# Matching a prescribed Young's modulus within a set of crystals of two elements

Which of 10 crystals of two elements has a Young's modulus of 476.0 GPa, within 10.0 GPa? I calculate the Young's modulus candidate by candidate with PET-OMat-S in UPET 0.3.1.

For each candidate the mean nearest-neighbour distance is available from earlier calculations and is listed here.

| candidate | structure | mean nearest-neighbour distance (Å) |
|---|---|---|
| ScIn3 | Cu3Au type | 3.2159 |
| Cd7Pb | P4/mmm | 3.1919 |
| Ni2Cu3 | Immm | 2.4787 |
| AuPt3 | Cu3Au type | 2.8362 |
| Pd3Ir | Cu3Au type | 2.7670 |
| SiC2 | P3m1 | 1.7245 |
| Si9Pb | R3m | 2.3892 |
| MgAg3 | Cu3Au type | 2.9390 |
| Mo3Si | Pm-3n | 2.5243 |
| ScTe | rock salt | 2.9483 |

In earlier results for crystals of two elements, the ones with a larger mean nearest-neighbour distance have mostly shown a lower Young's modulus. This guides which candidate I try next.

1. I begin with ScTe and obtain a Young's modulus of 59.8 GPa.
2. Since the result falls short of the target, I choose Si9Pb, with a smaller mean nearest-neighbour distance of 2.3892 Å. It yields 111.4 GPa.
3. The value is below the target. I move to SiC2, whose mean nearest-neighbour distance is smaller (1.7245 Å), and obtain 469.4 GPa.

With this crystal the target is met, and I end the search after three runs.